Goal: the share of O replaced by N at which the maximum gap near the Fermi level of SiGeO4 (P-42_1m) reaches 2.981 eV, within 0.030 eV. Calculations use PBEsol in VASP. The choice is limited to 0, 3.12, 6.25 and 12.5 %. Runs at other settings are not possible.

The first run is at 6.25 %. It gives 2.288 eV.
The value lies below the target. A second run at 0 % should show the direction. It gives 2.964 eV.
This lies within the tolerance. The search ends.